Here I try to find, out of 11 crystals that contain platinum, one whose maximum atomic spin moment is 3.741 μB within 0.060 μB. Each candidate is calculated separately with PBEsol in FLEUR. For each candidate, the density of states near the Fermi level is available from earlier calculations:

| candidate | DOS within 0.2 eV of the Fermi level (states/eV per atom) |
|---|---|
| Fe2PdPt (P3m1) | 1.015 |
| MnCo2Ni4Pt (Pmm2) | 1.485 |
| MnPtSb (half-Heusler) | 0.266 |
| MnCo3Pt2 (P4/mmm) | 1.145 |
| FePd2Pt (Heusler) | 0.824 |
| Ni2PdPt (Pmmm) | 1.524 |
| MnGaNiPt (F-43m) | 0.619 |
| Fe3Co3Pt2 (Pmmm) | 1.036 |
| CoPt (P4/mmm) | 1.099 |
| CoNiPdPt (Pmmm) | 1.382 |
| FeCoPt (P3m1) | 1.186 |

Among crystals that contain platinum, those with a higher density of states near the Fermi level have mostly shown a smaller maximum atomic spin moment in earlier results. I relied on this when selecting candidates.

The first candidate is MnGaNiPt, with a maximum atomic spin moment of 3.476 μB. That is too low, so I take a crystal with a lower density of states near the Fermi level next: MnPtSb, with 0.266 states/eV per atom. It gives 3.744 μB. This crystal meets the target of 3.741 μB, which ends the search.